Calculations with PBE+D3(BJ), performed with VASP 6.6.1, are used to establish at which biaxial strain in the (0001) plane the density of TaWS4 (P-6m2) comes to 7.8 g/cm³ within 0.1 g/cm³. The settings open to calculation are restricted to -1.5, 0, +1.5 and +3 %.

A value of 7.5 g/cm³ results from the first run, at 0 %. The value obtained so far is too low. Since stretching a crystal usually lowers its density, the next run is made at -1.5 %, which gives 7.7 g/cm³. The tolerance is thereby met, and no further runs are needed.